The task is to find the pressure at which the lattice parameter a of CsCu2Br3 (Cmcm) reaches 9.416 Å, within 0.010 Å. This is determined by calculations with PET-OMAD-S in UPET 0.3.1. Runs are limited to 0, 1, 2 and 3 GPa.

Run 1 at 0 GPa gives 10.380 Å. Pressure usually shortens the lattice parameters, and the value so far is too high. The next run accordingly uses 1 GPa and yields 9.449 Å. The change was in the right direction but too small. A run further on, at 2 GPa, yields 9.394 Å. No setting satisfies the tolerance. The neighbouring settings 1 GPa and 2 GPa bracket the target of 9.416 Å, and of these 2 GPa comes closest, with 9.394 Å. Interpolating linearly between them places 9.416 Å at about 1.6 GPa.